We sought the biaxial strain in the (0001) plane at which the mean nearest-neighbour distance of VN (NiAs type) reaches 2.064 Å, within 0.001 Å, using PBE calculations in CP2K 2026.2. Calculations are available only at -1, -0.5, 0, +0.5 and +1 %.

A first calculation at -1 % yielded 2.046 Å. So far the result is too low. It is known that stretching a crystal usually moves its atoms apart. The search therefore moves to 0 %. There the value is 2.055 Å. The last two runs define a straight line that meets the target at roughly +1.00 %. The nearest setting we could use was +1 %, and it gave 2.064 Å. This lies within the tolerance of the target value. No further runs are needed.